Crystals that contain gallium: locating a target minimum direct gap

We seek, among 10 crystals that contain gallium, a crystal whose minimum direct gap is 1.59 eV to within 0.10 eV. Each candidate is calculated in turn using LDA in CP2K. All structures had been relaxed with PBE before these calculations were made.

The candidates and their known mean atomic masses:

| candidate | structure | mean atomic mass (u) |
|---|---|---|
| Al2GaIn4P7 | R3m | 57 |
| YGaAs2 | P3m1 | 77 |
| Ga2InN3 | P6_3mc | 49 |
| Zn3GaInO6 | R3m | 43 |
| Ga3In5O12 | P1 | 49 |
| Al2GaN3 | Pm | 28 |
| ScAlGaInO6 | R3 | 35 |
| Al3GaIn2N6 | Cm | 39 |
| GaInCu2O4 | Pmma | 47 |
| ScGaIn2N4 | Cmmm | 50 |

Among crystals that contain gallium, a higher mean atomic mass mostly goes with a smaller minimum direct gap, according to earlier results. The search uses this rule.

A first calculation, for Zn3GaInO6, yields a minimum direct gap of 0.81 eV.

This is too low, so a crystal with a lower mean atomic mass is tried next: ScAlGaInO6, whose mean atomic mass is 35 u. It gives 2.75 eV.

A straight line through the last two results puts the target at a mean atomic mass of about 40 u. Of the remaining candidates, Al3GaIn2N6 comes nearest (39 u). It gives 1.55 eV.

The condition is satisfied, and the search is complete after three runs.